For Bi2SeO2 (I4/mmm), the strain along [100] under uniaxial stress is sought at which the uniaxial stress equals −1.630 GPa within 0.200 GPa. The search uses HSE06 as implemented in the unnamed code. Runs may be carried out at -1.5, -0.75, +0.75 and +1.5 %, and at no other settings.

A first calculation at −1.5 % returns −2.017 GPa.

It is known that more stretching needs more tensile stress. With the present value too low, the search therefore moves to −0.75 %, which returns −1.007 GPa.

No setting meets the tolerance. The target of −1.630 GPa lies between the results for the neighbouring settings −1.5 % and −0.75 %, but neither is close enough. The nearer is −1.5 %, at −2.017 GPa. A straight line between the two results reaches the target at about −1.21 %.